The question addressed here is which of 14 crystals that contain germanium has a transverse speed of sound of 2.186 km/s, within 0.080 km/s. The transverse speed of sound is calculated with PET-OMAD-S in UPET 0.3.1, one candidate at a time. The known mean atomic masses of the candidates are listed in the table below.

| candidate | structure | mean atomic mass (u) |
|---|---|---|
| Ge5Sn3 | P-43m | 90 |
| Si3Ge3PbC | P3m1 | 65 |
| Mo6SiGe | Pm-3 | 85 |
| CaNi2Ge2 | I4/mmm | 61 |
| La3GeI5 | P-1 | 125 |
| SiGe | R-3m | 50 |
| Pt6Si2Ge | Cmcm | 144 |
| Ge7Sn3C2 | Cm | 74 |
| GeSnSeS3 | C2/m | 61 |
| Si3Ge7 | R3m | 59 |
| GeSn | zinc blende | 96 |
| ZrSiGe4N8 | R3m | 37 |
| SiGe5 | I-4m2 | 65 |
| NbW2Si4Ge2 | C2/m | 80 |

For crystals that contain germanium, earlier results indicate that the transverse speed of sound is mostly lower where the mean atomic mass is higher. The choice of the next candidate follows this.

1. The first candidate is GeSnSeS3, whose transverse speed of sound comes out as 2.496 km/s.
2. The result lies above the target. Moving to a higher mean atomic mass, the next candidate is Ge7Sn3C2, at 74 u, and it gives 2.443 km/s.
3. A straight line through the last two results puts the target at a mean atomic mass of about 137 u. Pt6Si2Ge comes nearest among those left, at 144 u. It gives 1.938 km/s.
4. Since the value is too low, a candidate with a lower mean atomic mass follows, namely La3GeI5 with 125 u. The calculation gives 0.987 km/s.
5. The value obtained for La3GeI5 departs from the target rather than approaching it. This shows that the mean atomic mass is not the only relevant factor, and further candidates are considered. With the value too low, Ge5Sn3 is chosen next for its lower mean atomic mass of 90 u. Its result is 2.143 km/s.

The result matches the target of 2.186 km/s, so this is the crystal that was looked for.